The aim here is a volume per atom of 15.175 Å³ for Ta2NbSi3Ge3 (C2), accurate to 0.007 Å³, and the setting to vary is the strain along [100] under uniaxial stress. All runs use PBEsol in VASP. The calculations are limited to a fixed set of settings, namely 0, +0.5, +1 and +1.5 %, and no values in between are available.

At 0 %, the starting point, the result is 15.076 Å³. The value so far is too low. Since stretching a crystal usually gives it more volume, the next setting should lie on the side this indicates, and so we take +1 %, which gives 15.174 Å³. With this the target of 15.175 Å³ is reached within the tolerance, and the search ends after two runs.